Target: a band gap of 2.26 eV within 0.10 eV. Candidates: 10 crystals with the cubic perovskite structure. Calculations: r2SCAN+rVV10, the unnamed code, one at a time. Known in advance, the mean atomic mass of every candidate:

| candidate | mean atomic mass (u) |
|---|---|
| RbCdF3 | 51 |
| SrZrO3 | 45 |
| RbCaF3 | 37 |
| KZnF3 | 32 |
| CsPbBr3 | 116 |
| KCdF3 | 42 |
| CsPbCl3 | 89 |
| BaTiO3 | 47 |
| CsPbI3 | 144 |
| CsPbF3 | 79 |

In earlier results for crystals with the cubic perovskite structure, the band gap is mostly smaller where the mean atomic mass is higher. This is used to select among the candidates.

For CsPbI3, the first candidate, the band gap is 1.58 eV.

The result falls short of the target. Next: CsPbBr3, whose mean atomic mass is lower (116 u). Result: 1.88 eV.

A straight line through the last two results puts the target at a mean atomic mass of about 81 u. Nearest among those left: CsPbF3 (79 u), which gives 3.04 eV.

Since the last result is too high, the next candidate has a higher mean atomic mass: CsPbCl3, at 89 u, giving 2.31 eV.

This meets the target of 2.26 eV, so the search ends with this crystal.